## Determination of the share of Se replaced by S at which MnIn2AgSe4 (I-42m) attains a given maximum instantaneous d-shell moment

Calculations with PBEsol+DMFT in w2dynamics are used to determine the share of Se replaced by S at which the maximum instantaneous d-shell moment of MnIn2AgSe4 (I-42m) equals 4.253 μB, within 0.005 μB. The calculations were performed on structures previously relaxed with PBEsol. The calculations assume a paramagnet at 600 K. It is assumed that runs are possible at 0, 25, 50, 75 and 100 % and at no other settings.

The first run, at 75 %, gives 4.193 μB. This is too low, and from a single run the direction of the next step cannot be known. A second run is therefore made at 50 %, giving 4.221 μB. A straight line through the last two runs reaches the target at about 21 %. The nearest available setting is 25 %, which gives 4.225 μB. As the previous step was correct in direction but short of the target, the next run is made at 0 %, giving 4.253 μB. The target of 4.253 μB is thus met within the tolerance, and the search is complete after four runs.